To identify which of 13 crystals of space group R3m reaches a shear modulus of 8.51 GPa within 2.00 GPa, the shear modulus is calculated candidate by candidate with SevenNet-0 as implemented in SevenNet.

The mean nearest-neighbour distance of each candidate, known from earlier calculations, is listed in the following table.

```
candidate,mean nearest-neighbour distance (Å)
GaAlAs2,2.482
LiAlSe2,2.375
Cd3PbTe4,2.901
SrCaNF,2.528
CaZrO2F2,2.189
In2CS,2.283
AlB4As4N,1.951
MoSn3TeS7,2.538
NaFe4BiO8,2.032
AlAuSe2,2.484
Ti4CrFe2Pt,2.559
MgAl3GaCdO8,1.964
MgZn2CdO4,2.019
```

The choice of candidates was guided by earlier results for crystals of space group R3m, according to which those with a larger mean nearest-neighbour distance mostly show a lower shear modulus.

The first crystal examined is AlB4As4N, and its shear modulus is 57.81 GPa. To lower the result, a crystal with a larger mean nearest-neighbour distance is selected: Ti4CrFe2Pt (2.559 Å). Its calculation yields 28.56 GPa. This result is too high, so a crystal with a larger mean nearest-neighbour distance is taken next: Cd3PbTe4, with a mean nearest-neighbour distance of 2.901 Å. It gives 7.58 GPa. This crystal is therefore the one that was sought, and the search was concluded after three runs.